**Finding the biaxial strain in the (001) plane that gives TiNb3Co8 (P-4m2) the wanted density**

We seek the biaxial strain in the (001) plane at which TiNb3Co8 (P-4m2) attains a density of 8.734 g/cm³ to within 0.007 g/cm³, determining it through MACE-MPA-0 calculations in MACE. Because runs can be performed only at -1.5, -1, -0.5 and 0 %, the discussion that follows is confined to these settings.

The search begins at −1.5 %, where the result is 8.789 g/cm³.

The result so far was too high, and since stretching a crystal usually lowers its density, the next run used −0.5 %, which gave 8.722 g/cm³.

With the target enclosed by the values at −1.5 % and −0.5 %, a run at the intermediate setting −1 % follows, giving 8.755 g/cm³.

The search thus closed without success. Between the adjacent settings −1 % and −0.5 % the result passes through the target of 8.734 g/cm³, yet neither of them lies within the tolerance. The nearer is −0.5 %, which gives 8.722 g/cm³, and linear interpolation between the two results points to a setting of about −0.68 %.

Each of the calculations discussed above is listed in the table that follows, in the order in which it was run.

```json
[
  {"strain (%)": -1.5, "density (g/cm³)": 8.789},
  {"strain (%)": -0.5, "density (g/cm³)": 8.722},
  {"strain (%)": -1, "density (g/cm³)": 8.755}
]
```